### Search among films that contain fluorine for a given ionisation energy

Among 11 films that contain fluorine, one with an ionisation energy of 8.55 eV, within 0.20 eV, is sought. The ionisation energy is obtained with LDA in GPAW, one candidate per run. All structures had previously been relaxed with PBEsol.

For each candidate, the band gap from earlier calculations is given below.

| candidate | crystal structure | film | band gap (eV) |
|---|---|---|---|
| BaSrI2F2(010) | P2_1/m | 9.1 Å | 4.013 |
| K2GeF6(10-10) | P-3m1 | 19.5 Å | 5.809 |
| LiSbBr2F2(100) | Pmn2_1 | 5.9 Å | 2.219 |
| SnF2(001) | P4_12_12 | 10.3 Å | 2.846 |
| CaLiAlF6(11-20) | P312 | 10.0 Å | 6.170 |
| Li2TiF6(001) | P4_2/mnm | 17.8 Å | 4.631 |
| KF(001) | rock salt | 15.9 Å | 5.483 |
| KSbF6(001) | Fm-3m | 13.6 Å | 5.185 |
| MgF2(100) | rutile | 11.6 Å | 6.321 |
| SrF2(010) | Pnma | 5.7 Å | 6.134 |
| BaZnAsF(100) | P4/nmm | 4.2 Å | 0.947 |

Earlier results for films that contain fluorine show that those with a larger band gap mostly have a higher ionisation energy. This guides the choice of the next candidate.

For the first candidate, LiSbBr2F2(100), the ionisation energy comes out as 6.28 eV.

Below target. Next is Li2TiF6(001), chosen for its larger band gap (4.631 eV), with the result 8.61 eV.

This is within the tolerance. The search ends after two runs with this crystal.